This entry records the search for the biaxial strain in the (111) plane at which the density of Ge (diamond) reaches 5.040 g/cm³, within 0.010 g/cm³. Each run is a PBE calculation performed in ABINIT. Calculations are available only at the following settings: -1.6, -0.8, 0, +0.8 and +1.6 %.

Starting at −1.6 %, the value obtained is 5.172 g/cm³. So far the result is too high. It is known that stretching a crystal usually lowers its density. The search therefore moves to −0.8 %, which yields 5.105 g/cm³. From the last two runs, a linear estimate puts the target at about −0.02 %. Of the settings available, 0 % lies closest, and there the result is 5.040 g/cm³. The result is within the tolerance, so no further run is needed. In total, three runs were made.